Aim: find the pressure at which Si3Ge4Sn (Amm2) has a volume per atom of 23.84 Å³, within 0.06 Å³. Method: GFN1-xTB, run in tblite 0.8.0. Calculations are limited to 0, 1, 2, 3 and 4 GPa.

The first run, at 0 GPa, gives 24.13 Å³. 2 GPa is tried next because the value so far is too high and pressure lowers the volume per atom. The result is 23.52 Å³. A straight line through the two latest points meets the target at roughly 1.0 GPa. Next is 1 GPa, the nearest available, giving 23.81 Å³. 1 GPa is the answer, with 23.81 Å³. In total the search used three runs.